# Screening crystals that contain zinc for a target band gap

We searched among 14 crystals that contain zinc for one with a band gap of 1.3 eV, within 0.1 eV, calculating the band gap with PBE+D3(BJ) in CP2K 2026.2 for one candidate at a time. All calculations were performed on structures that had previously been relaxed with PBEsol. The mean atomic mass of each candidate is already known and is listed in the following table.

| candidate | structure | mean atomic mass (u) |
|---|---|---|
| ZnGaTlO4 | R3m | 58 |
| SrZn2Ag | P4/mmm | 82 |
| ZnCd7Se8 | P3m1 | 93 |
| Zn3CdO4 | P3m1 | 47 |
| Zn3Cd2HgSe6 | P3m1 | 91 |
| Sr2ZnN2 | I4/mmm | 54 |
| MgZn3CdSe5 | R3m | 73 |
| MgZnO2 | P3m1 | 30 |
| MgZnO2 | R-3m | 30 |
| ZnS | zinc blende | 49 |
| Mg5ZnO6 | Cmmm | 24 |
| ZnCd5S6 | R3 | 68 |
| MgZnTe2 | P3m1 | 86 |
| Zn2CdTeSe2 | P3m1 | 88 |

Since earlier results for crystals that contain zinc show that a smaller band gap is mostly found where the mean atomic mass is higher, the search was directed accordingly.

The search started with Zn2CdTeSe2, whose band gap comes out as 0.6 eV.

This is below the target, so we turned to a crystal with a lower mean atomic mass, namely ZnCd5S6 (68 u), which gives 1.3 eV.

The crystal thus meets the target of 1.3 eV within the tolerance and is the one the search was aimed at.